Biaxial strain in the (100) plane as a control of the mean nearest-neighbour distance in Ba2LaNbO6 (C2/m)

At which biaxial strain in the (100) plane does the mean nearest-neighbour distance of Ba2LaNbO6 (C2/m) come to 2.1653 Å, within 0.0020 Å? We answer this with PBEsol calculations in VASP 6.6.1. Calculations are available only at -3, -2, -1 and 0 %.

The first run, at 0 %, gives 2.1748 Å. The value so far is too high. Since stretching a crystal usually moves its atoms apart, the next run used -2 %, which gave 2.1543 Å.

The linear estimate from the last two runs places the target near -0.9 %. We run at -1 %, the closest available setting, and obtain 2.1644 Å. This result lies within the tolerance, which ends the search after three runs.